**Films with (001) faces: selection by surface energy**

For 12 films with (001) faces, the question is which one reaches a surface energy of 2.500 J/m² within 0.080 J/m². One candidate after another is calculated with PET-OMat-S, using UPET. Known from earlier calculations, the mean nearest-neighbour distance of the candidates is as follows.

```
candidate	crystal structure	film	mean nearest-neighbour distance (Å)
Ti2N(001)	rutile	7.5 Å	2.0067
SnTe(001)	rock salt	15.7 Å	3.0793
Nb4O5(001)	P4_2/nmc	4.8 Å	2.0296
FeS2(001)	Pnnm	6.8 Å	2.1295
NaHg(001)	Cmcm	10.7 Å	3.1872
CoNiSiGe(001)	P2_1	9.0 Å	2.2897
IrTe2(001)	Pa-3	13.1 Å	2.6362
PtSi(001)	Pnma	15.0 Å	2.4329
PbS(001)	rock salt	11.8 Å	2.7418
Mg2ZnO3(001)	Immm	4.5 Å	2.0969
Co2Ir(001)	C2/c	4.2 Å	2.4866
NiGe(001)	Pnma	11.7 Å	2.3669
```

Earlier results for films with (001) faces show that those with a larger mean nearest-neighbour distance mostly have a lower surface energy, and this guides the choice.

1. First in line is IrTe2(001). Its calculated surface energy is 0.345 J/m².
2. Because the last result is too low, Ti2N(001) is chosen next for its smaller mean nearest-neighbour distance, 2.0067 Å. It yields 2.554 J/m².

In total two runs were needed to find the crystal that was looked for.